At which pressure does the band gap of LiAgSe3C (Cc) come to 0.66 eV, within 0.01 eV? This was determined from PBEsol calculations in GPAW 26.7.0. Within this study, runs can be made at 0, 1.5, 3 and 6 GPa and at no other setting.

Our initial setting of 0 GPa gives 0.74 eV.

1.5 GPa was tried next, because the first run, made at the end of the range of settings, gave a value that was too high and left candidates on one side only. It gave 0.69 eV.

From a straight line through the two most recent points, the target lies at roughly 2.4 GPa. At 3 GPa, the closest setting available, we obtain 0.66 eV.

No further settings were tried, as this value falls within the tolerance. The search thus required three runs.